We want to find which of 8 crystals that contain carbon has a c-axis product of resistivity and mean free path of 35.63 ×10⁻¹⁶ Ω m², within 1.00 ×10⁻¹⁶ Ω m². We calculate the c-axis product of resistivity and mean free path for one candidate at a time with LDA in SIESTA 5.4.2. We first relax all structures with PBEsol and then carry out the calculations on them.

Earlier calculations supply the Fermi velocity for all candidates, and I list them here.

| candidate | mean Fermi velocity (×10⁵ m/s) |
|---|---|
| WSiC2 (R3m) | 3.469 |
| MoSiC2 (P-4m2) | 3.974 |
| TaSiC2 (R-3m) | 6.658 |
| TaSiC2 (P-4m2) | 4.131 |
| NbSiC2 (R3m) | 3.456 |
| HfWC (P3m1) | 2.248 |
| NbSiC2 (P-4m2) | 3.540 |
| TiWC (P3m1) | 2.202 |

Among crystals that contain carbon, a higher Fermi velocity mostly goes with a smaller c-axis product of resistivity and mean free path, according to earlier results. This guides which candidate I pick next. The first candidate is TaSiC2 (R-3m), and its c-axis product of resistivity and mean free path is 8.65 ×10⁻¹⁶ Ω m². The value falls short of the target. We therefore try MoSiC2, which has a lower Fermi velocity of 3.974 ×10⁵ m/s, and obtain 9.34 ×10⁻¹⁶ Ω m². With the result below the target, we turn to a lower Fermi velocity. The candidate TiWC has a Fermi velocity of 2.202 ×10⁵ m/s and gives 35.01 ×10⁻¹⁶ Ω m². The search stops here, after three runs, because this crystal meets the target closely enough.